# Finding the thickness of a film with (10-10) faces at which InSb (wurtzite) reaches a target minimum direct gap

At which thickness of a film with (10-10) faces does the minimum direct gap of InSb (wurtzite) reach 0.542 eV, within 0.050 eV? We answer this with LDA calculations in Quantum ESPRESSO. We can only run the calculation at 3.9, 7.9, 11.8 and 15.7 Å. No other settings are available.

Our first calculation is at 15.7 Å. It yields 0.341 eV. The first run already sat at an end of the range and came out too low. So the search can only move in one direction. We try 7.9 Å next. It gives 0.699 eV. The target lies between the results at 7.9 Å and 15.7 Å. So we try 11.8 Å, which lies between them. It gives 0.524 eV. This is close enough to 0.542 eV. The search ends after three runs.